## Setting the maximum zone-centre phonon frequency without LO shift of LaH2 (fluorite) by varying the biaxial strain in the (001) plane

Which biaxial strain in the (001) plane gives LaH2 (fluorite) a maximum zone-centre phonon frequency without LO shift of 975.7 cm⁻¹, allowing 1.0 cm⁻¹? The answer comes from calculations with PBEsol, run in the unnamed plane-wave code. Runs can only be done at -1, -0.5, 0, +0.5 and +1 %. Nothing in between is available.

The search begins at 0 %, with a result of 961.6 cm⁻¹. The value is below the target. To find the direction, a second run is made at -1 %, giving 975.2 cm⁻¹. This lies within the tolerance, and the search ends.